**Searching crystals of space group I-42d for a chosen formation energy**

The task is to pick from 10 crystals of space group I-42d the one whose formation energy is -0.242 eV/atom, to within 0.030 eV/atom. Each candidate in turn is calculated with PBE+D3(BJ), using VASP. Earlier calculations give the volume per atom of each candidate:

| candidate | volume per atom (Å³) |
|---|---|
| AlCuS2 | 18.099 |
| SiS2 | 21.184 |
| AlCuTe2 | 26.942 |
| CdSnSb2 | 34.609 |
| NaS2 | 21.422 |
| SiSe2 | 24.949 |
| GeS2 | 22.896 |
| AlCuO2 | 11.011 |
| AlCuSe2 | 21.407 |
| SnS2 | 26.457 |

In crystals of space group I-42d, a larger volume per atom tends to come with a higher formation energy. Earlier results show this, and it steers the next pick.

The first calculation, for AlCuSe2, gives a formation energy of -0.574 eV/atom. The value is too low. Next comes SiSe2, whose volume per atom is larger, at 24.949 Å³. It gives -0.397 eV/atom. A straight line through the last two results puts the target at a volume per atom of about 28.051 Å³. The closest remaining candidate is AlCuTe2, at 26.942 Å³. It gives -0.251 eV/atom. This crystal fits. No further candidate is needed.